At which pressure does the density of CaV2O6 (C2/m) come to 3.043 g/cm³, within a tolerance of 0.040 g/cm³? To answer this, a series of PBE calculations was run in VASP 6.6.1. Calculations are available only at 0, 1.5, 3 and 6 GPa, so the answer can be given only in terms of these settings.

At 0 GPa, the initial run produces 2.803 g/cm³. It is established that pressure raises the density. As the value found up to this point is too low, the search continued at 3 GPa, where the calculation gave 3.274 g/cm³.

A linear estimate from the two latest runs gives about 1.5 GPa for the target, and the nearest available setting, 1.5 GPa, produces 3.067 g/cm³. Since this agrees with the target of 3.043 g/cm³ within the tolerance, no further runs are needed.